Calculations with PET-OMAD-S in UPET are used to find the pressure at which the volume per atom of SiO2 (P4_12_12) comes to 13.3 Å³, within 0.2 Å³. The available runs cover 0, 1.5, 3 and 6 GPa and nothing in between.

We start at 0 GPa and obtain 14.9 Å³.

The value so far is too high. Since pressure lowers the volume per atom, the next setting to try is 1.5 GPa, which gives 13.4 Å³. This lies close enough to the target to end the search.